### Finding the biaxial strain in the (001) plane that gives In2CdSnSb4 (Cm) the wanted mean nearest-neighbour distance

Here's the question: at which biaxial strain in the (001) plane does the mean nearest-neighbour distance of In2CdSnSb4 (Cm) reach 2.801 Å, to within 0.001 Å? We answer it with PET-OMAD-S calculations in UPET. Before guessing, remember that the setting can only be -0.75, 0, +0.75 and +1.5 %, because those are the runs we are able to do.

The first run, at +1.5 %, gives 2.813 Å. We are too high at this point. The physics helps here: stretching a crystal usually moves its atoms apart. So we move to 0 %, and that gives 2.801 Å. Here the result is inside the tolerance, and the search is done after two runs.